Finding the biaxial strain in the (111) plane that gives Sn (diamond) the density we want

We want to find the biaxial strain in the (111) plane at which Sn (diamond) has a density of 5.66 g/cm³, give or take 0.01 g/cm³. To get there, we run mBEEF in VASP. The runs are limited to -1, 0, +1 and +2 %, with nothing in between.

The first run, at 0 %, gives 5.60 g/cm³. The value so far is too low, and we know that stretching a crystal usually lowers its density. That points us to -1 %, which gives 5.66 g/cm³. This is close enough to 5.66 g/cm³, within the tolerance, so the search is done after two runs.